# Selecting a crystal by its band gap from among crystals that contain hafnium

We search 16 crystals that contain hafnium for one whose band gap equals 2.3 eV within 0.2 eV. Each candidate requires a calculation with PBE, carried out in CP2K. All structures were first relaxed with PBEsol, and the calculations were then performed on them. The table below lists the candidates together with their mean atomic mass, which is already known.

| candidate | mean atomic mass (u) |
|---|---|
| Hf3NbO8 (Amm2) | 63.03 |
| Hf3Ta (Pmm2) | 179.11 |
| ZrHf3O8 (P-42m) | 62.89 |
| HfZn2SnO6 (P2_1/c) | 52.40 |
| HfTiCrN3 (P3m1) | 53.40 |
| ScHf2AuO6 (Pmm2) | 69.49 |
| HfNiSi2 (Pmn2_1) | 73.34 |
| BaHf2SnO6 (P4/mmm) | 70.90 |
| Hf3Co4Ni2Si6 (Fmmm) | 70.47 |
| HfSn3Se2S6 (Cm) | 73.74 |
| Hf5CuSn3 (P6_3/mcm) | 145.79 |
| Zr2HfSnS2O6 (Fmm2) | 53.31 |
| Hf2SiGeO8 (P3m1) | 48.81 |
| Sr3HfSn2O9 (P4/mmm) | 54.85 |
| HfAl2PbO6 (R32) | 53.56 |
| ZrHf2Si3O12 (P1) | 40.25 |

Since earlier results for crystals that contain hafnium show that a higher mean atomic mass mostly comes with a smaller band gap, the candidates are chosen with this in mind.

Starting with ScHf2AuO6, the band gap is found to be 1.5 eV.

Since the value lies below the target, HfZn2SnO6 follows, with its lower mean atomic mass of 52.40 u. It yields 2.5 eV.

This agrees with the target of 2.3 eV within the tolerance, which identifies the crystal sought after two runs.